Here we have 13 crystals that contain silver, and we look for one with an effective hole mass of 0.35 mₑ, within 0.05 mₑ. The effective hole mass is calculated for one candidate at a time with PBEsol in the unnamed plane-wave code.

Earlier calculations give us the band gap of every candidate, listed here:

| candidate | structure | band gap (eV) |
|---|---|---|
| CsKAgSbCl6 | F-43m | 1.10 |
| ZnCuAgGeS4 | I-4 | 0.31 |
| Cs2AgSbCl6 | Fm-3m | 1.13 |
| AgBS2 | I-42d | 1.80 |
| Ag2HIO | Pnma | 1.15 |
| BeAgN | P2_1/c | 1.10 |
| LiAl2AgS4 | I-4 | 2.68 |
| Zn2AlAgS4 | I-42m | 1.82 |
| Al3AgAsPTe2 | I2_12_12_1 | 0.59 |
| Zn2AlAgTe4 | I-42m | 1.07 |
| BeAg2GeS4 | I-4 | 1.34 |
| LiCdAgSiS4 | I-4 | 1.71 |
| Al2Ag2TeSe3 | C2 | 1.01 |

Earlier results for crystals that contain silver show that those with a larger band gap mostly have a larger effective hole mass. We use this to guide our choice.

We begin with ZnCuAgGeS4, and the result is 0.20 mₑ. We are below the target, which points to a larger band gap. The next candidate is Al2Ag2TeSe3, with a band gap of 1.01 eV, and it gives 0.28 mₑ. The linear estimate from the last two results is a band gap of about 1.62 eV. Among those left, LiCdAgSiS4 is nearest at 1.71 eV, and its result is 1.08 mₑ. A linear estimate based on the last two results points to a band gap of about 1.07 eV. We pick Zn2AlAgTe4, whose band gap of 1.07 eV is nearest among the remaining crystals, and get 0.22 mₑ. With a straight line through the last two results, the target should be at a band gap of about 1.17 eV. Nearest to that among the rest is Ag2HIO, at 1.15 eV, which gives 1.45 mₑ. The value is above the target. We move to a smaller band gap and pick CsKAgSbCl6, with 1.10 eV, which gives 0.36 mₑ. This crystal meets the target of 0.35 mₑ, so no more candidates need to be checked. In total the search took six runs.